The pressure that gives ZrGe2SnSe8 (Pmm2) a chosen lattice parameter c

The task is to find the pressure that brings the lattice parameter c of ZrGe2SnSe8 (Pmm2) to 13.86 Å, within 0.05 Å. Each run uses PBE+D3(BJ) in GPAW. Runs are possible at 0, 2, 4 and 8 GPa only.

The search begins at 2 GPa, which yields 14.18 Å. The value so far is too high. Since pressure usually shortens the lattice parameters, the search moves to 4 GPa, which gives 13.96 Å. The last step moved the right way but not far enough, so the next run goes further, to 8 GPa. It gives 13.72 Å. The settings 4 GPa and 8 GPa are neighbours, and the target of 13.86 Å lies between their results, but neither result falls within the tolerance. The closest is 4 GPa, with 13.96 Å. A straight line between the two results reaches the target at about 5.7 GPa.